This search looks for the pressure that brings the effective hole mass of SiGeO4 (P6_3) to 1.90 mₑ (tolerance 0.01 mₑ). Calculations use PBEsol in SIESTA. The available settings are limited to 0, 3, 6, 9 and 12 GPa, and the answer must be sought among these.

Starting point 0 GPa, result 2.05 mₑ. Since the first run already used an extreme setting and its value was too high, the search can only move one way. 3 GPa is next and gives 2.01 mₑ. A straight line through the last two runs hits the target at about 11.2 GPa. The nearest available setting is 12 GPa, which gives 1.87 mₑ. Drawing a straight line through the last two points puts the target near 10.1 GPa. So next is 9 GPa: 1.94 mₑ. So the available settings skip over the target: 9 GPa and 12 GPa are adjacent, their results straddle 1.90 mₑ, and both are outside the tolerance. Closest is 12 GPa at 1.87 mₑ. Linear interpolation between them suggests about 10.7 GPa.